Using PET-OMAD-S in UPET, the linear thermal expansion coefficient at 300 K of GeO2 (rutile) is calculated at several values of the pressure until it comes to 4.5 ×10⁻⁶/K, within 0.1 ×10⁻⁶/K. The calculations are limited to 0, 4, 8 and 12 GPa, and no other settings are possible.

The first run, at 0 GPa, gives 5.4 ×10⁻⁶/K. First run: extreme setting, value too high. Only the settings on one side remain, so 4 GPa comes next. Result: 4.5 ×10⁻⁶/K. That is close enough to the target 4.5 ×10⁻⁶/K, and the search ends after two runs.